Mean nearest-neighbour distance among crystals that contain iron

The task is to identify which of 13 crystals that contain iron has a mean nearest-neighbour distance within 0.03 Å of 2.47 Å, calculating the mean nearest-neighbour distance with SevenNet-0 in SevenNet for one candidate at a time. The mean atomic mass of each candidate is already known and listed below.

| candidate | structure | mean atomic mass (u) |
|---|---|---|
| KZr2FeO6 | Amm2 | 37 |
| Fe2PdPt | Cmmm | 103 |
| MnFe2Co | P3m1 | 56 |
| FeI3O9 | P6_3 | 45 |
| CdFe | P6/mmm | 84 |
| Fe2TeSO8F2 | C2 | 31 |
| Fe7NiPt8 | Cmmm | 126 |
| FeSnBi2O6 | Cm | 69 |
| Mn2Fe2CoNi3 | P4mm | 57 |
| FeHgPt2 | P4/mmm | 162 |
| NaMnFeAs2 | Cmme | 57 |
| InFeO3 | R32 | 44 |
| FeF3 | R-3c | 28 |

For crystals that contain iron, earlier results indicate that the mean nearest-neighbour distance is mostly larger where the mean atomic mass is higher. The choice of candidates follows this trend.

1. The first candidate is MnFe2Co, with a mean nearest-neighbour distance of 2.42 Å.
2. That is too low, so a crystal with a higher mean atomic mass comes next: Mn2Fe2CoNi3, with a mean atomic mass of 57 u. It gives 2.46 Å.

The search therefore ends: this is the crystal sought.